To find which of 17 crystals that contain selenium reaches a mean nearest-neighbour distance of 2.379 Å within 0.030 Å, we ran PBEsol calculations in GPAW, one candidate at a time. For each candidate, the mean atomic mass was known beforehand:

| candidate | structure | mean atomic mass (u) |
|---|---|---|
| Cd2HgSe2S | Imm2 | 102.57 |
| Pb6Te3Se2S | P3m1 | 151.33 |
| Hg2TeSe | R3m | 151.94 |
| Mg3SeO2 | P-3m1 | 30.65 |
| MgCdSe2 | Pmc2_1 | 73.66 |
| Ti2WMoSe2S2 | P3m1 | 74.70 |
| Ge3SnSe8 | P-4 | 80.70 |
| Ge2BiSb3Se8 | C222 | 96.52 |
| Cs4H4Se3SO16 | P1 | 37.88 |
| Sn4TeSeS6 | R3m | 72.81 |
| Ge6Te2Se3S | Pm | 80.00 |
| Ge2BiSbTe2Se3 | Cm | 107.57 |
| Ge6TeSe3S2 | P1 | 72.03 |
| MgGeSeC | R3m | 46.98 |
| NaTiSe2 | R-3m | 57.20 |
| Zr4TeSe2S5 | Cm | 67.56 |
| Al3GaTeSeS2 | P1 | 52.67 |

Among crystals that contain selenium, a higher mean atomic mass had mostly gone with a larger mean nearest-neighbour distance in earlier results, and we chose candidates accordingly. A first calculation for MgGeSeC gave 2.096 Å. Too low. The next candidate, Ge3SnSe8, had a higher mean atomic mass of 80.70 u and came out at 2.390 Å. The result was within the tolerance, and the search ended with this crystal.